Biaxial strain in the (0001) plane and the minimum direct gap of WMo3Se4S4 (P3m1)

Calculations with WC in GPAW were used to find at which biaxial strain in the (0001) plane the minimum direct gap of WMo3Se4S4 (P3m1) came to 0.923 eV, within 0.020 eV. The structures used here had first been relaxed with r2SCAN+D3(BJ). The settings open to the runs were limited to -2, -1, 0, +1 and +2 %.

The first calculation was done at −1 % and gave 1.042 eV. Since the result was too high and a single run did not show the direction, 0 % was tried next. The value there was 0.918 eV. Since this lay within the tolerance, the search was complete.